The aim is to find which of 8 point defects in crystals that contain oxygen has a change in volume per atom of 1.833 %, to within 0.200 %. The change in volume per atom is calculated for one candidate at a time with AM05 in VASP. The distance to the site's neighbours of each candidate is known from earlier calculations and is listed below.

\begin{tabular}{lrrr}
\hline
candidate & crystal structure & defect & mean distance to neighbours (Å) \\
\hline
ZrO2 & P4\_2/nmc & La-doped, cell of 24 atoms & 2.38 \\
TiSiO4 & Cmmm & 25\% F & 2.07 \\
AlBiO3 & R3c & In-doped, cell of 40 atoms & 2.11 \\
CsAlO2 & Fd-3m & F-doped, cell of 32 atoms & 1.91 \\
SiSn6O8 & F-43m & 16.7\% Ge & 1.88 \\
RuO2 & rutile & 12.5\% Bi & 2.17 \\
TiNbPb2O6 & Pmm2 & 16.7\% N & 2.29 \\
ZnO & rock salt & 12.5\% Y & 2.25 \\
\hline
\end{tabular}

Earlier results for point defects in crystals that contain oxygen show that those with a larger distance to the site's neighbours mostly have a larger change in volume per atom, and this guides the choice of candidates.

Starting with RuO2 with 12.5% Bi gives a change in volume per atom of 5.306 %. With the value above the target, a candidate with a smaller distance to the site's neighbours is needed, and F-doped CsAlO2 (1.91 Å) gives 1.927 %. With this the search is complete after two runs: this is the crystal required.